We want the biaxial strain in the (0001) plane at which ZrHfCN (R3m) has a Fermi velocity of 8.467 ×10⁵ m/s, to within 0.006 ×10⁵ m/s, and we find it with PBEsol calculations in the unnamed code. Only -2.25, -1.5, -0.75 and 0 % are available as settings for the runs.

We start at 0 % and get 8.489 ×10⁵ m/s.

The opening run sat at one end of the range of settings, and its value was too high. With only one direction left to explore, we move to -0.75 %, which produces 8.467 ×10⁵ m/s. That is close enough, and the search ends.